The aim was to find the strain along [0001] under uniaxial stress for which the volume per atom of BaMg2Bi2 (P-3m1) equals 32.3 Å³ to within 0.1 Å³. To this end, LDA calculations were run with VASP. Runs are available at -1.2, 0, +1.2 and +2.4 % only.

At 0 %, a value of 32.5 Å³ was obtained in the first run. A value that is too high has been obtained up to this point. Since stretching a crystal usually gives it more volume, the setting -1.2 % is selected next, and the result is 32.3 Å³. The tolerance is met, and the search is concluded with two runs in total.